Finding the pressure that gives HfSi2GeO8 (Imm2) a target volume per atom

You vary the pressure for HfSi2GeO8 (Imm2) until its volume per atom comes to 9.20 Å³ within 0.03 Å³. The calculations run in GPAW 26.7.0 with PBEsol. You can run the calculation only at 0, 5, 10 and 20 GPa.

Run one uses 0 GPa and returns 9.54 Å³. So far the result is too high. We know that pressure lowers the volume per atom. This tells us which side to search, and the next run uses 5 GPa, which gives 9.35 Å³.

From a linear estimate, the target lies at about 8.9 GPa. You run the nearest setting, 10 GPa, which gives 9.19 Å³. With this result the search is complete.

For reference, the table below repeats each run from this section in the order in which it was performed.

```
pressure (GPa)  volume per atom (Å³)
0                               9.54
5                               9.35
10                              9.19
```